We look for the strain along [0001] under uniaxial stress at which ZrNbO4 (R-3m) has a mean nearest-neighbour distance of 2.1699 Å. A deviation of up to 0.0008 Å is accepted. The calculations use PET-MAD-S 1.6 in UPET. The available settings are limited to -1, 0, +1 and +2 %.

The first setting tried is +1 %. The calculation gives 2.1662 Å. The current value is too low. From physics, stretching a crystal usually moves its atoms apart. The search therefore moves to +2 %. This run gives 2.1703 Å.

That meets the target of 2.1699 Å. No further runs are needed. An interpolation between the runs puts exactly 2.1699 Å at about +1.90 %.